Among 11 crystals that contain oxygen, the search looks for a longitudinal speed of sound of 6.507 km/s, allowing 0.100 km/s. Each candidate is calculated separately with vdW-DF-cx in SIESTA 5.4.2.

Earlier calculations give the volume per atom of each candidate:

| candidate | volume per atom (Å³) |
|---|---|
| Ba2CuO2F (R-3m) | 21.5 |
| BaSrHfTiO6 (F-43m) | 13.2 |
| CuScO2 (R-3m) | 12.7 |
| ZnO (P4_2/mnm) | 12.6 |
| HfTiO4 (I4_1md) | 11.5 |
| Li2TaSbO6 (R3) | 10.7 |
| ZnO (wurtzite) | 12.1 |
| TiO2 (I4_1/amd) | 11.4 |
| KLaSn2O6 (P4/mmm) | 13.8 |
| Sr3PbO (Pm-3m) | 27.0 |
| ZnO (zinc blende) | 12.1 |

The search is guided by earlier results for crystals that contain oxygen, in which a larger volume per atom mostly came with a lower longitudinal speed of sound.

1. For BaSrHfTiO6, the first candidate, the longitudinal speed of sound is 6.888 km/s.
2. Above target, so the next candidate is KLaSn2O6, with a larger volume per atom of 13.8 Å³. It gives 6.519 km/s.

This matches 6.507 km/s within the tolerance. The search ends here.